### A wanted volume per atom among crystals that contain selenium

A volume per atom of 24.4 Å³ is wanted, within 0.4 Å³. The candidates are 12 crystals that contain selenium. Each is calculated in turn, with LAK in VASP 6.6.1. The table below gives the known mean atomic mass of every candidate.

| candidate | structure | mean atomic mass (u) |
|---|---|---|
| Zn3CdSeS3 | Amm2 | 60 |
| GeSnSe4 | Cmmm | 85 |
| Sr4SeS3 | Pm-3m | 66 |
| VSe | WC type | 65 |
| MgZn2SeS2 | P3m1 | 50 |
| BiPSe4 | Cmcm | 93 |
| NaSc2AgTe2Se2 | P4/mmm | 79 |
| Cu2Se | Pn-3m | 69 |
| Ca2TeSe | P4/mmm | 72 |
| Sr3SeO2 | P-3m1 | 62 |
| SrHfSe3 | cubic perovskite | 101 |
| CdHg2Se3 | Cmc2_1 | 125 |

Among crystals that contain selenium, a higher mean atomic mass has mostly been found together with a larger volume per atom. The choice of candidates is guided by this. A first calculation is made for Zn3CdSeS3. It gives 22.6 Å³. This is too low. So a crystal with a higher mean atomic mass is taken next: Cu2Se, with 69 u. It gives 24.5 Å³. The crystal sought has therefore been found.